# Pressure needed for a chosen volume per atom in Mg3Zn2Cd3S8 (C2/m)

This search finds the pressure for which the volume per atom of Mg3Zn2Cd3S8 (C2/m) equals 17.64 Å³ within 0.06 Å³. Calculations: vdW-DF-cx, SIESTA. The search is limited to 0, 1.5, 3, 4.5 and 6 GPa. Runs at other settings are not possible.

At 0 GPa, the first run gives 18.27 Å³. So far the result is too high. We know that pressure lowers the volume per atom. This points to 1.5 GPa, which gives 17.96 Å³. A straight line through the last two runs reaches the target near 3.0 GPa. The closest available setting is 3 GPa, which gives 17.67 Å³. The value is close enough. The search ends after three runs.